Search among films with (0001) faces for a target ionisation energy

We require a crystal, from 13 films with (0001) faces, whose ionisation energy is 4.6 eV (tolerance 0.2 eV). Each candidate is calculated in turn with VASP at the PBEsol level. For each candidate, the band gap from previous calculations is tabulated below.

| candidate | crystal structure | film | band gap (eV) |
|---|---|---|---|
| Lu2S3(0001) | R-3c | 9.0 Å | 2.323 |
| Si4F(0001) | – | 13 Å, H-capped, F at the surface | 0.458 |
| Na3P(0001) | P6_3/mmc | 13.2 Å | 0.482 |
| K3Sb(0001) | P6_3/mmc | 5.3 Å | 0.562 |
| Gd2O3(0001) | P-3m1 | 5.8 Å | 2.941 |
| Lu2O3(0001) | P-3m1 | 11.4 Å | 3.542 |
| Ba3GaN3(0001) | P6_3/m | 8.5 Å | 0.593 |
| Mg2Pt3O8(0001) | R-3m | 9.7 Å | 1.710 |
| Si2SeO3(0001) | – | 7 Å, Se at the surface | 2.339 |
| GeO2(0001) | P3_221 | 7.6 Å | 2.774 |
| Al2O3(0001) | – | 13 Å, Al at the surface | 4.915 |
| Y3GaO6(0001) | – | 10 Å, Ga at the surface | 3.835 |
| Li3Bi(0001) | P6_3/mmc | 12.7 Å | 0.671 |

Past results for films with (0001) faces suggest that a larger band gap mostly means a higher ionisation energy, and this is used to guide the search.

We began with Mg2Pt3O8(0001), which gives 7.1 eV. The value exceeds the target. We therefore moved to Na3P(0001), whose band gap is smaller at 0.482 eV, and obtained 2.6 eV. The last two results, joined by a straight line, point to a band gap of about 1.028 eV. Li3Bi(0001), with 0.671 eV, is the closest remaining candidate and gives 3.0 eV. Outcome: no match found. The guiding rule, taken together with the results so far, places the band gap of the required crystal between 0.671 eV and 1.710 eV. No untried candidate lies in that interval. Closest result recorded: Li3Bi(0001), with 3.0 eV.